We want the biaxial strain in the (001) plane at which Sr2TaAlO6 (P4/mmm) has a density of 6.363 g/cm³, to within 0.006 g/cm³. The runs below use PBE in GPAW. Keep in mind that the calculations are available at 0, +0.5, +1 and +1.5 % and at no other settings.

Run 1 is at 0 % and yields 6.407 g/cm³. The current value is too high, and stretching a crystal usually lowers its density. This points to +1 % as the next setting. The run gives 6.324 g/cm³. Fitting a straight line to the last two runs gives about +0.53 %. The nearest available setting, +0.5 %, yields 6.365 g/cm³. This falls inside the tolerance, so no further runs are needed. In total the search took three runs.

The table below lists all runs described above, in the order in which they were made.

| strain (%) | density (g/cm³) |
|---|---|
| 0 | 6.407 |
| 1 | 6.324 |
| 0.5 | 6.365 |